This memo tracks a search over 14 crystals of two elements. Target band gap: 5.56 eV, within 0.20 eV. Runs use HSE06 in VASP 6.6.1, one crystal at a time. The mean atomic mass of each candidate is already known:

| candidate | structure | mean atomic mass (u) |
|---|---|---|
| PtMo3 | Pm-3n | 120.7 |
| CdF2 | fluorite | 50.1 |
| PtRu | CsCl type | 148.1 |
| In2O3 | R-3c | 55.5 |
| Li2Se | Pn-3m | 31.0 |
| MgS | R3m | 28.2 |
| TaAl3 | I4/mmm | 65.5 |
| ZnS | wurtzite | 48.7 |
| SrO | CsCl type | 51.8 |
| CaO2 | C2/c | 24.0 |
| SiSn | Pmma | 73.4 |
| Ga6Mo | Fm-3m | 73.5 |
| SrO | rock salt | 51.8 |
| PbS | rock salt | 119.6 |

Guide for the choice: among crystals of two elements, a higher mean atomic mass has mostly come with a smaller band gap in earlier results.

First candidate: SiSn. Its band gap is 0.27 eV. Too low, so we look for a lower mean atomic mass. CaO2 has 24.0 u. It gives 5.47 eV. This crystal fits the target 5.56 eV. The search ends here, after two runs.